The mean nearest-neighbour distance of 12 crystals of space group P6_3/mmc that contain selenium is calculated one by one with r2SCAN (VASP 6.6.1) until one reaches 2.711 Å within 0.020 Å. Listed below: candidates and mean atomic mass (known beforehand).

```
candidate	mean atomic mass (u)
Cs3AuSe	135
Nb4VSe8	81
BaZrSe3	93
GaCuSe2	73
Zr2SeN2	58
NaNbSe2	68
AlCuSe2	62
ScSe	62
GaInSe3	84
TlSe	142
CaSe	60
LaSeF	79
```

Guide for the search: in earlier results for crystals of space group P6_3/mmc that contain selenium, mean nearest-neighbour distance mostly rises with mean atomic mass, a higher mean atomic mass going with a larger mean nearest-neighbour distance.

The first candidate, Cs3AuSe, gives 3.540 Å. Above target. The next candidate, NaNbSe2, has a lower mean atomic mass of 68 u and returns 2.702 Å. Accepted as the crystal looked for. Total: two runs.